Finding the biaxial strain in the (0001) plane that gives InBP2 (R3m) the density we want

Our goal here is a density of 4.15 g/cm³ for InBP2 (R3m), within 0.01 g/cm³. We vary the biaxial strain in the (0001) plane and calculate each setting with PBE in GPAW. Here the calculations cover -2, -1, 0, +1 and +2 % and no other settings.

We start at 0 % and get 4.21 g/cm³.
Right now we are too high. Here the physics helps: stretching a crystal usually lowers its density. That points us to +2 %, which gives 4.08 g/cm³.
If we draw a straight line through the last two points, it reaches the target near +0.9 %. We run the closest available setting, +1 %, and get 4.14 g/cm³.
We are within the tolerance now, so we can stop. In total it takes three runs.